The question here is which of 9 crystals of space group Imm2 has a minimum direct gap of 4.308 eV, within 0.100 eV. The minimum direct gap is calculated with HSE06 in VASP 6.6.1, one candidate at a time. Before these calculations, the structures had been relaxed with PBE.

The table below gives the known mean atomic mass of each candidate.

| candidate | mean atomic mass (u) |
|---|---|
| Al3SbAs2 | 58.8 |
| AlIn4AsP4 | 68.5 |
| SnPb4Te4Se | 153.7 |
| GaSbTeS2 | 76.6 |
| ScTa2AlO8 | 46.8 |
| HfTiPb2O6 | 73.7 |
| Sc2GeTe3Se | 89.2 |
| In3SbP2 | 88.0 |
| SiGe | 50.4 |

Among crystals of space group Imm2, a higher mean atomic mass has mostly gone with a smaller minimum direct gap in earlier results. That helped decide which candidate to try.

1. Starting with SiGe, the result was 1.011 eV.
2. That is too low, so the next candidate has a lower mean atomic mass: ScTa2AlO8, with 46.8 u. It gave 4.282 eV.

That matches the target of 4.308 eV within the tolerance, so this is the crystal I was looking for. It took two runs to find it.